We are given 9 crystals of space group Ima2 and need one with a mean nearest-neighbour distance of 1.99 Å, to within 0.03 Å. Candidates are calculated one by one using PBE in SIESTA 5.4.2. The table gives the known mean atomic mass of the candidates.

```
candidate  mean atomic mass (u)
SiO2                       20.0
Sr2In2O5                   53.9
Ba2In2O5                   64.9
SiGeO4                     27.5
Ta2NbCN2                   82.5
MgZnO2                     30.4
Sn2TeS3                    76.9
FeNiB                      41.8
Zn2SeS                     60.4
```

Earlier results for crystals of space group Ima2 show that those with a higher mean atomic mass mostly have a larger mean nearest-neighbour distance. This guides the choice of the next candidate.

A first calculation on Zn2SeS returns 2.38 Å.

To bring the value down, MgZnO2 is calculated (mean atomic mass 30.4 u, lower): 2.00 Å.

That result matches the target of 1.99 Å, and the search stops after two runs.